Finding a wanted volume per atom among crystals of space group Cm

The task is to find, among 10 crystals of space group Cm, a crystal whose volume per atom is 31.679 Å³ to within 0.700 Å³. I run PBE calculations in GPAW 26.7.0 for one candidate after another.

The table below gives the mean atomic mass of each candidate, which is known in advance.

```
candidate       mean atomic mass (u)
Ti2Pt2SeS7                     65.77
Si4Ge2Sn3C5                    48.13
BaPbBiSbS6                     86.76
Na2Sb2TeS3                     64.16
KNaPt4Se3S3                    97.96
Al3Ga3Bi2SbAs3                 87.88
GeSnTeS                        87.75
Ge3SnTe3Se                     99.80
BaSrTi2O6                      41.67
AlIn3Bi2As2                   117.41
```

Within crystals of space group Cm, the earlier data show that a higher mean atomic mass usually means a larger volume per atom. This guides which crystal I look at next.

I start with Al3Ga3Bi2SbAs3, whose volume per atom comes out as 27.693 Å³. The result lies below the target. Next I take Ge3SnTe3Se, with a higher mean atomic mass of 99.80 u, and obtain 28.126 Å³. The value falls short of the target, so I move to AlIn3Bi2As2, whose mean atomic mass of 117.41 u is higher. The calculation gives 32.540 Å³. My three runs did not turn up the crystal I was after. Judging by the results and by the rule that steered the search, its mean atomic mass ought to lie between 99.80 u and 117.41 u. I have no untried candidate there, so I stop. The best I found was AlIn3Bi2As2, at 32.540 Å³.